Which biaxial strain in the (0001) plane gives RuBiO3 (R3c) a density of 9.788 g/cm³, allowing 0.020 g/cm³? The answer comes from calculations with PBEsol, run in Quantum ESPRESSO 7.5. Runs can only be done at -3, -1.5, 0, +1.5 and +3 %. Nothing in between is available.

We start at 0 % and obtain 10.094 g/cm³.

We know that stretching a crystal usually lowers its density. With the value so far too high, the next setting to try is +3 %. It gives 9.798 g/cm³.

This lies within the tolerance, and the search ends.